## Identification of a crystal with the required effective electron mass among crystals that contain tellurium

Sought is the crystal among 13 crystals that contain tellurium with an effective electron mass of 0.589 mₑ, within 0.020 mₑ. The effective electron mass is calculated one candidate at a time with LDA in PySCF 2.15.1. All structures had been relaxed with rev-vdW-DF2 before the values were calculated. Values of minimum direct gap already calculated for the candidates are collected in the following table.

| candidate | structure | minimum direct gap (eV) |
|---|---|---|
| Sn4TeSeS2 | Pm | 0.8 |
| W4Te7S | Pm | 0.7 |
| MoTeSe | P6_3mc | 1.2 |
| Sc4GeTe7 | P-3m1 | 1.0 |
| GeBiSbTe4 | R3m | 0.3 |
| Ge3SnTeSe3 | Pm | 0.5 |
| Ge2Bi3SbTe8 | Pm | 0.4 |
| GeBi4Te7 | P-3m1 | 0.4 |
| Sc2Ge2Te5 | P-3m1 | 0.6 |
| GeBi2Te4 | R3m | 0.4 |
| Mo4Te7S | Cm | 0.8 |
| Sn4TeSe2S | Pm | 0.7 |
| Ge7SnTe3Se5 | Pm | 0.5 |

Earlier results for crystals that contain tellurium show that those with a larger minimum direct gap mostly have a larger effective electron mass. This is used to guide the choice of candidates.

For GeBi4Te7, the first candidate, the effective electron mass comes out as 0.106 mₑ. Since the value is too low, Sc4GeTe7 is calculated next for its larger minimum direct gap of 1.0 eV. The result is 0.585 mₑ. The target of 0.589 mₑ is met by Sc4GeTe7 at 0.585 mₑ after two runs.